At which biaxial strain in the (0001) plane does the mean nearest-neighbour distance of Ga2In3Sb5 (R3m) come to 2.684 Å, within 0.002 Å? Calculations with LDA, run in SIESTA 5.4.2, are used to settle this. Calculations are limited to a fixed set of settings, namely -1.5, -0.75, 0, +0.75 and +1.5 %.

A first calculation at +1.5 % yields 2.715 Å. The value obtained so far is too high. Because stretching a crystal usually moves its atoms apart, the search moves to 0 %, which gives 2.700 Å.

A straight line through the last two runs reaches the target at about -1.60 %. The nearest available setting is -1.5 %, which gives 2.684 Å. With this, the target of 2.684 Å is met within the tolerance, and no further runs are needed.